The target is a band gap of 1.80 eV ± 0.01 eV for Si2GeN4 (Imma). The strain along [100] under uniaxial stress is varied and each setting is evaluated with PBEsol in GPAW. Calculations are available only at the following settings: -1.2, 0, +1.2 and +2.4 %.

An initial run at 0 % gives 1.85 eV. The value exceeds the target, and the direction of change is not yet known. A run at −1.2 % gives 1.92 eV. A linear fit to the two most recent results places the target near +0.9 %. At +1.2 %, the nearest setting available, the result is 1.79 eV. This agrees with the target within the tolerance. The search ends after three runs.